Identification of a crystal with a given substitution energy among arsenic-doped crystals that contain carbon

For 14 arsenic-doped crystals that contain carbon, the substitution energy is not yet known. The crystal that reaches -1.89 eV, within 0.20 eV, is located by calculating the candidates successively with PBEsol in GPAW.

Listed below is the distance to the site's neighbours of each candidate, as found in earlier calculations.

| candidate | crystal structure | defect | mean distance to neighbours (Å) |
|---|---|---|---|
| Si2GeC | P3m1 | As-doped, cell of 32 atoms | 2.4206 |
| Si2Ge3C | Cm | As-doped, cell of 36 atoms | 2.0128 |
| Si4Ge3C | Amm2 | As-doped, cell of 32 atoms | 2.3719 |
| Si6GeC | Pm | As-doped, cell of 32 atoms | 2.0716 |
| SiC | P6_3mc | As-doped, cell of 48 atoms | 2.2176 |
| Si4GeC | P3m1 | As-doped, −2% biaxial strain in the (0001) plane, cell of 24 atoms | 2.3418 |
| Al4C3 | R-3m | As-doped, +1.5% biaxial strain in the (0001) plane, cell of 28 atoms | 2.3262 |
| Si7C | Amm2 | As-doped, cell of 32 atoms | 2.4917 |
| ZrSiC2 | P3m1 | As-doped, cell of 36 atoms | 2.4214 |
| NbWSiC | Pmm2 | As-doped, cell of 32 atoms | 2.8122 |
| SiC3 | P3m1 | As-doped, cell of 36 atoms | 1.8709 |
| Si5Ge2SnC4 | R3 | As-doped, cell of 24 atoms | 2.3544 |
| Si5C | P-6m2 | As-doped, cell of 36 atoms | 2.3546 |
| Si3Ge2SnC2 | Pmm2 | As-doped, +3% biaxial strain in the (001) plane, cell of 32 atoms | 2.4617 |

The choice follows a trend seen in earlier results for arsenic-doped crystals that contain carbon, in which a larger distance to the site's neighbours mostly goes with a lower substitution energy. The first candidate is As-doped SiC3, for which the substitution energy comes out as 3.55 eV. As the result exceeds the target, the next candidate should have a larger distance to the site's neighbours. As-doped Si7C, with 2.4917 Å, gives -1.93 eV. The search thus ends with this crystal, whose value matches the target of -1.89 eV within the tolerance.